**Matching a wanted minimum direct gap within crystals that contain selenium**

The task is to find which of 9 crystals that contain selenium reaches a minimum direct gap of 2.78 eV ±0.10 eV. Candidates are run one by one with PBEsol+D3(BJ) in SIESTA 5.4.2. Each candidate's volume per atom, from earlier calculations:

| candidate | structure | volume per atom (Å³) |
|---|---|---|
| MgSe | zinc blende | 25.909 |
| MgSe | rock salt | 19.887 |
| Zn6Cd2SeS7 | Cm | 20.691 |
| Cd8SeS7 | P3m1 | 24.792 |
| Ga2TeSe | P-6m2 | 26.170 |
| HgPbTeSe | P6_3mc | 33.295 |
| MgZnSe2 | P6_3mc | 24.077 |
| CdSe | zinc blende | 27.047 |
| Ga2In2TeSe3 | Pm | 27.200 |

The choice uses a trend from earlier results for crystals that contain selenium: where the volume per atom is larger, the minimum direct gap is mostly smaller. Starting with MgZnSe2: 1.83 eV. As the value fell short of the target, Zn6Cd2SeS7, whose volume per atom is smaller at 20.691 Å³, was calculated next and gave 1.69 eV. That went against the rule of thumb: Zn6Cd2SeS7 is further from the target, so more than the volume per atom matters. As the value fell short of the target, MgSe (rock salt), whose volume per atom is smaller at 19.887 Å³, was calculated next and gave 2.76 eV. It matches 2.78 eV, which ends the search after three runs.